### Screening crystals that contain tin for a target minimum direct gap

The question was which of these 11 crystals that contain tin has a minimum direct gap of 1.723 eV, give or take 0.090 eV. I ran the candidates one by one with PBEsol in the unnamed code.

The mean atomic mass is already known for every candidate. Here it is:

| candidate | mean atomic mass (u) |
|---|---|
| SnC (R3m) | 65.36 |
| TiSnO4 (Cmmm) | 38.43 |
| BaSnS2 (P2_1/c) | 80.04 |
| Ba2SnO4 (Pnma) | 65.34 |
| CaCu2SnSe3S (Cm) | 69.36 |
| CsSnI3 (cubic perovskite) | 126.46 |
| TiSnPb2O6 (Pmm2) | 67.70 |
| Be2SiSnP4 (I-4) | 36.09 |
| Ti2GeSnO6 (P4/mmm) | 38.31 |
| Si2SnCO8 (P3m1) | 26.24 |
| Sn2S3 (Pnma) | 66.72 |

The choice follows a trend seen for crystals that contain tin: where the mean atomic mass is higher, the minimum direct gap is mostly smaller. The first run was for Sn2S3. It gave a minimum direct gap of 0.490 eV. The value was too low, so the next candidate needed a lower mean atomic mass. Si2SnCO8 has 26.24 u. Its result was 2.672 eV. Drawing a straight line through the last two points gives a mean atomic mass of roughly 43.85 u. TiSnO4, at 38.43 u, is the nearest one left. It gave 1.722 eV. That matches 1.723 eV within the tolerance. This is the one. It took three runs.